The target is an electron affinity of 2.02 eV ± 0.01 eV for AlN (P6_3/mmc). The thickness of a film with (10-10) faces is varied, and each setting is evaluated with PBE0@PBE in GPAW. These calculations start from structures relaxed with a different method, r2SCAN. Of all conceivable settings, runs are possible only at 8.6, 11.4, 14.3 and 17.2 Å.

An initial calculation at 8.6 Å resulted in 2.18 eV. A value that was too high was obtained with the first run, which used an extreme setting. Settings on one side only are left to be tried. 14.3 Å was run next and yielded 2.02 eV. The target of 2.02 eV is thereby met within the tolerance, and the search was stopped.